Which of these 11 crystals that contain tin has a band gap of 1.8 eV, give or take 0.1 eV? We go through them one by one, computing the band gap with TPSS in VASP. The earlier calculations give us the mean nearest-neighbour distance of every candidate, as the table shows:

```
candidate          structure  mean nearest-neighbour distance (Å)
GeSnS2                    Cm                                 2.63
Sr3Zr2SnO9            P4/mmm                                 2.23
Si2GeSnO8               Imm2                                 1.81
HfSnO3      cubic perovskite                                 2.23
ScTaSn2O6               Amm2                                 2.01
TiSnO3      cubic perovskite                                 2.13
Ge3Sn                  P-3m1                                 2.53
MnAg2Sn              Heusler                                 2.86
ZrSnO3      cubic perovskite                                 2.25
AuSn2                 I4/mmm                                 3.01
Ba3Ti2SnO9              Amm2                                 2.13
```

For crystals that contain tin, earlier results show that the mean nearest-neighbour distance and the band gap mostly move in opposite directions, with a larger mean nearest-neighbour distance going along with a smaller band gap, and that guides the search.

1. Beginning with ScTaSn2O6, we get a band gap of 2.3 eV.
2. We're above the target, so we pick Ba3Ti2SnO9, whose mean nearest-neighbour distance of 2.13 Å is larger. That gives 2.3 eV.
3. The value lies above the target. A crystal with a larger mean nearest-neighbour distance should help, so ZrSnO3 (2.25 Å) is next, giving 1.7 eV.

So the search stops here, since this crystal is the one we were after, found after three runs.